**AlAs (zinc blende): the biaxial strain in the (001) plane required for a given volume per atom**

Calculations with PET-OMat-S in UPET 0.3.1 were used to find the biaxial strain in the (001) plane at which AlAs (zinc blende) has a volume per atom of 23.310 Å³, within 0.040 Å³. Only -3, -2, -1 and 0 % are available as settings for these runs.

At 0 %, the first run gave 23.554 Å³.

So far the value is too high. The next setting, −2 %, was picked on the side indicated by the fact that stretching a crystal usually gives it more volume, and it gave 23.033 Å³.

From a straight line through the last two runs, the target is expected at about −0.9 %. The closest available setting is −1 %, and it gave 23.294 Å³.

This lies within the tolerance, and the search was stopped after three runs.

For reference, the runs are collected in the table below, in order of execution.

| strain (%) | volume per atom (Å³) |
|---|---|
| 0 | 23.554 |
| −2 | 23.033 |
| −1 | 23.294 |